At which pressure does Te (P3_121) have a density of 6.521 g/cm³? Tolerance 0.030 g/cm³. Runs use HSE06 in VASP 6.6.1. The available settings are 0, 0.5, 1, 1.5 and 2 GPa. Nothing in between can be run.

First calculation at 0 GPa gives 5.857 g/cm³.
The result is too low. From physics, pressure raises the density. So the search goes to 0.5 GPa. It gives 6.099 g/cm³.
From a straight line through the last two results: about 1.37 GPa. Nearest setting, 1.5 GPa, gives 6.416 g/cm³.
A line through the last two points hits the target near 1.83 GPa. Closest option is 2 GPa. Got 6.538 g/cm³.
This meets the target of 6.521 g/cm³. Done after four runs.